## Which of the crystals that contain aluminium has the band gap I want?

The task: find among 12 crystals that contain aluminium one whose band gap is 0.257 eV, within 0.060 eV. I worked through the candidates one at a time with WC in SIESTA 5.4.2. I started from earlier calculations, which provide the mean nearest-neighbour distance of every candidate, as listed below.

| candidate | structure | mean nearest-neighbour distance (Å) |
|---|---|---|
| AlInP2 | Pmn2_1 | 2.42 |
| Al3Pd2 | P-3m1 | 2.55 |
| Ta2Al3Co | R-3m | 2.59 |
| AlCdS2Cl | P2/m | 2.45 |
| Al2Ga3InAs4N2 | Cm | 2.16 |
| Al2Ga3InAs6 | P3m1 | 2.49 |
| Zn2Al3InO8 | R-3m | 1.95 |
| Al3GaAg4O8 | R-3m | 1.98 |
| TiAl2 | I4_1/amd | 2.73 |
| AlP | zinc blende | 2.38 |
| Al3Ga3AsP5 | Cm | 2.38 |
| Hf2AlC | R-3m | 2.44 |

Earlier results offer a useful hint for crystals that contain aluminium. Those with a larger mean nearest-neighbour distance mostly have a smaller band gap, so I chose with that in mind.

1. The search opens with AlInP2, whose band gap turns out to be 1.311 eV.
2. That is too high, so next comes a crystal with a larger mean nearest-neighbour distance: TiAl2, with 2.73 Å. It gives 0.000 eV.
3. A straight line through the last two results puts the target at a mean nearest-neighbour distance of about 2.67 Å. Of the remaining candidates, Ta2Al3Co comes nearest (2.59 Å), and it gives 0.000 eV.
4. That is too low, so next comes a crystal with a smaller mean nearest-neighbour distance: Al2Ga3InAs6, with 2.49 Å. It gives 0.241 eV.

The search ends with Al2Ga3InAs6, which gives 0.241 eV, after four runs.